**Hunting for a particular ionisation energy among films with (110) faces that contain nitrogen**

Calculations with HSE06@PBE in GPAW, made one candidate at a time, are used to find which of 14 films with (110) faces that contain nitrogen reaches an ionisation energy of 7.103 eV, within 0.200 eV. The structures used here come from an earlier relaxation with PBE, a different method from the one used for the values. Previous calculations supply the band gap of all the candidates, gathered in the table below.

```
candidate        crystal structure                     film  band gap (eV)
LiPN2(110)                   I-42d                    9.7 Å           4.41
Al2Ga2PN3(110)                Fmm2                    7.2 Å           1.23
BN(110)                zinc blende                   12.8 Å           3.99
GaN(110)                         –   8 Å, Ga at the surface           2.55
NbNO(110)                   I4_1md                    8.4 Å           3.12
NbN(110)                    I4_1md                    7.2 Å           0.45
GaInN2(110)                  I-42d                    3.4 Å           2.34
MgSiN2(110)                  I-42d                    9.8 Å           3.86
LiZnN(110)            half-Heusler                    5.2 Å           1.54
YN(110)                  rock salt                    6.9 Å           1.92
AlN(110)               zinc blende                   10.9 Å           3.79
Li2Zn3InN3(110)                  –  10 Å, In at the surface           1.74
Al2B5N7(110)                     –   9 Å, Al at the surface           1.39
LiNO2(110)                    Imm2                   13.9 Å           4.02
```

For films with (110) faces that contain nitrogen, past results indicate that the band gap and the ionisation energy tend to rise together. A larger band gap therefore points to a higher ionisation energy, which informs the next choice.

For Al2Ga2PN3(110), the first crystal calculated, the ionisation energy is 4.914 eV. To bring the value up, the next choice has a larger band gap: GaN(110), at 2.55 eV, giving 6.597 eV. From the last two results, the linear estimate is a band gap of about 2.95 eV. NbNO(110) comes nearest among those not yet tried, with 3.12 eV, and gives 7.022 eV. With that result, the search has found its crystal, after three runs.